Finding the biaxial strain in the (001) plane at which Nb4AsP3 (Cm) reaches a given volume per atom

The question is this. At which biaxial strain in the (001) plane does the volume per atom of Nb4AsP3 (Cm) reach 16.6 Å³, within 0.1 Å³? Calculations with MACE-MPA-0 in MACE 0.3.16 will answer it. The choice of setting is limited. A run can be made at 0, +1, +2 and +3 % only.

We begin at 0 %. The result is 16.0 Å³. The current value is too low. We recall that stretching a crystal usually gives it more volume. This points to +1 % as the next setting, and the calculation gives 16.2 Å³.

A linear estimate from the last two results points to about +3.0 %. We take the closest setting, +3 %, and obtain 16.6 Å³. That value falls within the tolerance, and the search stops here.